Goal: the biaxial strain in the (110) plane at which the minimum optical phonon frequency of Li2O (antifluorite) reaches 420.8 cm⁻¹, within 4.0 cm⁻¹. Calculations use PBEsol in VASP 6.6.1. Calculations can be done for 0, +1.2, +2.4 and +3.6 % and for no other settings.

The first run is at 0 %. It gives 450.5 cm⁻¹.

An extreme setting was used for the first run. The value it gave was too high. The search can only move one way from there. +2.4 % came next. It gave 391.8 cm⁻¹.

By a straight line through the last two results, the target lies near +1.2 %. +1.2 % is the closest setting available. It yields 421.0 cm⁻¹.

This is within the tolerance. The search ends here.